Target: maximum zone-centre phonon frequency without LO shift of Ba2HfTiO6 (P4/mmm) equal to 699 cm⁻¹, tolerance 1 cm⁻¹. Variable: strain along [100] under uniaxial stress. Method: PBEsol. Program: the unnamed code. Runs are available only at the following settings: -1.6, -0.8, 0, +0.8 and +1.6 %.

First run: setting 0 %, result 708 cm⁻¹. This is above the target. One run does not show in which direction to move, so a second run is made at +0.8 %. It gives 713 cm⁻¹. A straight line through the two most recent results crosses the target at approximately -1.44 %. Calculated at -1.6 %: 699 cm⁻¹. The result agrees with the target of 699 cm⁻¹ within the tolerance. The search is complete after three runs.

The table records each run in the sequence in which it was performed.

```
strain (%),"max. phonon at Γ, no LO shift (cm⁻¹)"
0,708
0.8,713
-1.6,699
```